### Ga5As4P (Imm2): locating a target minimum direct gap as a function of biaxial strain in the (001) plane

The biaxial strain in the (001) plane required for the minimum direct gap of Ga5As4P (Imm2) to reach 0.38 eV, within a tolerance of 0.04 eV, is located by a series of PBEsol runs in VASP. Runs could be performed at -1.5, 0, +1.5 and +3 % only.

The first run, at 0 %, gives 0.66 eV.

The result is too high. Since a single run does not indicate which direction to take, a further calculation at −1.5 % is made, yielding 0.73 eV.

Since the previous step increased the deviation, a run on the opposite side, at +1.5 %, is performed and gives 0.47 eV.

A linear estimate from the last two runs places the target near +2.5 %, so the closest available setting, +3 %, is used next and yields 0.25 eV.

No setting meets the tolerance. The neighbouring settings +1.5 % and +3 % give results either side of the target of 0.38 eV, but neither lies close enough. The nearer is +1.5 %, with 0.47 eV, and a straight line between the two results reaches 0.38 eV at about +2.1 %.